This section searches 9 crystals of space group P4/mmm for a shear modulus of 105 GPa, within 3 GPa. Calculations are done individually with MACE 0.3.16, using MACE-MPA-0.

Values of volume per atom for each candidate, from earlier calculations, are listed below.

```
candidate  volume per atom (Å³)
Al5CuWMo                 14.291
LiGaO2                    8.670
HfTaSi2                  17.730
InPbSe2                  28.140
Ca2ScAuO4                14.121
La2MnAl8                 20.270
Zn2Fe6BN                 11.056
Ba2HfNbO6                14.628
NiIrSi4                  14.525
```

For crystals of space group P4/mmm, earlier results indicate that a larger volume per atom mostly goes with a lower shear modulus. The next candidate is chosen on this basis.

The search starts with Al5CuWMo, which gives 77 GPa. The result falls short of the target. The next candidate has a smaller volume per atom: Zn2Fe6BN (11.056 Å³), which gives 82 GPa. Too low. Moving to a smaller volume per atom, the next run is LiGaO2 (volume per atom 8.670 Å³), with a result of 116 GPa. The search terminates here, after three runs, with no crystal found. The current results, read against the search rule, indicate a volume per atom between 8.670 Å³ and 11.056 Å³ for the wanted crystal. No remaining candidate has a volume per atom within these limits. The closest computed value was 116 GPa, for LiGaO2.